Looking among 13 crystals that contain arsenic for a c-axis thermal expansion coefficient at 300 K of 25.7 ×10⁻⁶/K within 0.8 ×10⁻⁶/K. C-axis thermal expansion coefficient at 300 K is calculated for one candidate at a time, with PET-OMAD-S in UPET 0.3.1. The table gives the formation energy of each candidate, taken from earlier calculations.

```json
[
  {"candidate": "Al2GaAs2P (P3m1)", "formation energy (eV/atom)": -0.429},
  {"candidate": "Mg3As2 (P-3m1)", "formation energy (eV/atom)": -0.609},
  {"candidate": "Al3As2P (P3m1)", "formation energy (eV/atom)": -0.471},
  {"candidate": "B2AsN (P-4m2)", "formation energy (eV/atom)": 0.003},
  {"candidate": "TaSiAs (P4/nmm)", "formation energy (eV/atom)": -0.589},
  {"candidate": "BaLiAs (P6_3/mmc)", "formation energy (eV/atom)": -0.981},
  {"candidate": "InBAsN (R3m)", "formation energy (eV/atom)": -0.135},
  {"candidate": "AlGa2As3 (P3m1)", "formation energy (eV/atom)": -0.349},
  {"candidate": "SrMg2As2 (P-3m1)", "formation energy (eV/atom)": -0.963},
  {"candidate": "Ga4SbAs3 (P3m1)", "formation energy (eV/atom)": -0.239},
  {"candidate": "Ga2BAs3 (P3m1)", "formation energy (eV/atom)": -0.041},
  {"candidate": "Ga3AlAs4 (R3m)", "formation energy (eV/atom)": -0.340},
  {"candidate": "BaAuAs (P6_3/mmc)", "formation energy (eV/atom)": -0.909}
]
```

Earlier results for crystals that contain arsenic show that those with a higher formation energy mostly have a smaller c-axis thermal expansion coefficient at 300 K. This guides the choice. Run 1 is Ga2BAs3, with c-axis thermal expansion coefficient at 300 K at 6.3 ×10⁻⁶/K. That is too low, so the next candidate has a lower formation energy: Mg3As2, with -0.609 eV/atom. It gives 19.3 ×10⁻⁶/K. Linear estimate from the last two results: formation energy about -0.889 eV/atom. Closest remaining is BaAuAs, at -0.909 eV/atom, giving 25.9 ×10⁻⁶/K. This crystal lies within tolerance of the target, and the search is complete.